## The density of BP (zinc blende) as a function of biaxial strain in the (001) plane

For BP (zinc blende), we want the biaxial strain in the (001) plane at which its density equals 2.896 g/cm³ within 0.005 g/cm³. Runs with r2SCAN+D3(BJ)-ATM in the unnamed plane-wave code settle this. The settings available for the runs were 0, +0.75, +1.5 and +2.25 %, and no others.

Our first run is at 0 %, and it comes out at 2.999 g/cm³. The value so far is too high. Since stretching a crystal usually lowers its density, the next setting should lie on the side that corrects this, so we try +1.5 %, which gives 2.930 g/cm³. From the last two runs, a linear estimate gives about +2.24 %. We take the nearest available setting, +2.25 %, and obtain 2.896 g/cm³. The result is within the tolerance, so the search is complete after three runs in total.

Below is the full list of runs from this part of the work, in chronological order.

<table>
<tr><th>strain (%)</th><th>density (g/cm³)</th></tr>
<tr><td>0</td><td>2.999</td></tr>
<tr><td>1.5</td><td>2.930</td></tr>
<tr><td>2.25</td><td>2.896</td></tr>
</table>